Our aim was to tune the thickness of a film with (0001) faces until the density of states near the Fermi level of Sc3Cd (P6_3/mmc) came within 0.01 states/eV per atom of 1.68 states/eV per atom. All runs were done in CP2K 2026.2 with PBE. The runs were limited to 7.8, 10.4, 13 and 15.6 Å, so no other settings were available to us.

We started at 13 Å and got 1.71 states/eV per atom.

This is higher than we want, and we need a second point to see which way to go. At 15.6 Å we get 1.68 states/eV per atom. This is close enough to 1.68 states/eV per atom, and we are done after two runs.